This report follows a search among 16 crystals that contain chlorine. The target is a Young's modulus of 40.0 GPa within 3.0 GPa, and we calculate each candidate with MACE-MPA-0 in MACE.

Earlier calculations provide the mean nearest-neighbour distance of each candidate, listed below.

| candidate | mean nearest-neighbour distance (Å) |
|---|---|
| Sc2PCl3 (P4/mmm) | 2.5667 |
| CaLi6Cl8 (Fm-3m) | 2.6350 |
| La2Br3Cl3 (P-6) | 3.0214 |
| CuCl (zinc blende) | 2.3520 |
| Li12IBr2Cl9 (C2/m) | 2.5911 |
| CrCoCl2F2 (Cmmm) | 2.1937 |
| LiGaNiCl6 (P-31c) | 2.4246 |
| NaCl (rock salt) | 2.8568 |
| Y4PClO4 (P2/m) | 2.3725 |
| Cs3ICl2 (P-6m2) | 3.6014 |
| K3ICl2 (P-6m2) | 3.2894 |
| K3I2Cl (P-3m1) | 3.4123 |
| Mn2NCl (P-4m2) | 2.0320 |
| Li6IClO2 (P4/mmm) | 2.1672 |
| ZnNiPCl (I-4m2) | 2.3640 |
| NaAuBrCl (R3m) | 2.6474 |

Earlier results for crystals that contain chlorine show that those with a larger mean nearest-neighbour distance mostly have a lower Young's modulus, and this guides the choice.

We start with K3ICl2, which gives 20.3 GPa.

The last value lies below the target, so the next candidate needs a smaller mean nearest-neighbour distance. We choose La2Br3Cl3 (3.0214 Å), which gives 39.7 GPa.

With this result the crystal matches 40.0 GPa, and the search stops after two runs.